# Selecting a crystal from sheets that contain zirconium by its band gap

The aim of this numerical experiment is to find, among 12 sheets that contain zirconium, one whose band gap is 1.309 eV within 0.050 eV. The band gap is calculated with PBE+D3(BJ) in the unnamed plane-wave code, one candidate at a time.

The following table lists the mean nearest-neighbour distance of each candidate, as known from earlier calculations.

| candidate | form | mean nearest-neighbour distance (Å) |
|---|---|---|
| Zr4Te6SeS | single layer | 2.75 |
| Zr3SnS8 | 3 layers | 2.57 |
| BaZrTe6 | single layer | 3.09 |
| ZrHfSnSe6 | 3 layers | 2.69 |
| Zr3HfS8 | 2 layers | 2.55 |
| ZrSnS4 | single layer | 2.56 |
| Zr3Hf2S10 | single layer | 2.55 |
| ZrHf2Se6 | 4 layers | 2.67 |
| Zr2TiSnN4Cl4 | 3 layers | 2.20 |
| ZrHfSn2S8 | single layer | 2.54 |
| ZrTiTe4 | 2 layers | 2.80 |
| ZrHf2TiS8 | 2 layers | 2.49 |

For sheets that contain zirconium, earlier results indicate that a larger mean nearest-neighbour distance mostly comes with a smaller band gap, so the next candidate is picked accordingly.

We begin with Zr4Te6SeS, and the calculation gives 0.000 eV. Since the result lies below the target, we turn to a crystal with a smaller mean nearest-neighbour distance, namely Zr2TiSnN4Cl4 at 2.20 Å. It gives 1.320 eV. The crystal therefore matches the target within the tolerance and is the one the search was looking for.